Tuning the band gap of AlGa5N6 (Cm) by biaxial strain in the (001) plane

The band gap of AlGa5N6 (Cm) is to reach 2.119 eV, within 0.020 eV, by choice of the biaxial strain in the (001) plane. Runs use PBE in VASP. Runs are possible only at the following settings: -3, -1.5, 0, +1.5 and +3 %.

The search starts at 0 %, with a result of 2.055 eV. Too low, with no direction known from one run. A second run at +1.5 % yields 1.839 eV.

Wrong direction. The next run, at -1.5 % on the other side, gives 2.130 eV. This is within the tolerance. The search is complete after three runs. By interpolation, exactly 2.119 eV corresponds to about -1.28 %.